This search looked for the strain along [111] under uniaxial stress that gave LiH (rock salt) a transverse strain of −0.04 %, within 0.01 %. The transverse strain was calculated with PBEsol, using VASP 6.6.1. Because runs were possible at -1.6, -0.8, +0.8 and +1.6 % only, the search was restricted to this set of settings.

A first run was made at +1.6 %. It gave −0.06 %. At this point the value was too low. From physics, a crystal that is stretched in one direction usually shrinks across it. Following this, +0.8 % was run next and gave −0.03 %. As this was close enough to −0.04 %, the search was finished. By interpolating between the runs, I estimated that exactly −0.04 % would be reached at about +1.067 %.